# A search over biaxial strain in the (0001) plane for a target minimum optical phonon frequency in YScGaN3 (P3m1)

We want to find the biaxial strain in the (0001) plane at which YScGaN3 (P3m1) has a minimum optical phonon frequency of 104.88 cm⁻¹, to within 0.60 cm⁻¹. The calculations are done with PBEsol in VASP 6.6.1. For this question, only the settings -3.6, -2.4, -1.2 and 0 % are open to us in the runs.

Run 1 is made at 0 %. Result: 93.60 cm⁻¹. We started at the edge of the range of settings, and the value obtained there falls short of the target. This leaves only one side open. The second step therefore takes -2.4 %, and the calculation returns 102.49 cm⁻¹.

Drawing a straight line through the last two results, we expect the target near -3.0 %. The closest setting we can use is -3.6 %. It gives 104.74 cm⁻¹. Since this value is within the tolerance, we stop here, after three runs.